Searching crystals that contain arsenic for a target mean nearest-neighbour distance

This search covers 14 crystals that contain arsenic. The goal is a mean nearest-neighbour distance of 2.53 Å, within 0.02 Å. Each candidate is calculated in turn with TPSS in VASP.

The mean atomic mass is already known for each candidate. It is listed below.

```
candidate	structure	mean atomic mass (u)
MgSiAs2	I-42d	51
Ga3InAs4	P3m1	78
AlAs	wurtzite	51
Al2GaAsP2	P3m1	43
Al2InAsP2	P3m1	51
Ga3AlAs4	P-43m	67
GaAlAs2	P-4m2	62
Cs3SbAsBr9	P3m1	94
Li5MoAs2N	P4/mmm	33
MgHg2AsP	P3m1	106
AlGa2As2N	I-4m2	55
GaAl3As4	P-43m	56
In3AsPN	Cm	77
Mg6Sb3As	R-3m	59
```

Candidates are chosen with one trend in mind. In earlier results for crystals that contain arsenic, those with a higher mean atomic mass mostly show a larger mean nearest-neighbour distance. The search starts with Mg6Sb3As. The result is 2.75 Å. The result is above the target. The next candidate should have a lower mean atomic mass. That is Al2GaAsP2, at 43 u, which gives 2.39 Å. This is too low. So a crystal with a higher mean atomic mass is next: GaAl3As4, with 56 u. It gives 2.47 Å. The search ends here without a match. Based on the results so far and the rule that guided the search, the wanted crystal should have a mean atomic mass between 56 u and 59 u. None of the untried candidates falls in that range. The closest result was that of GaAl3As4, at 2.47 Å.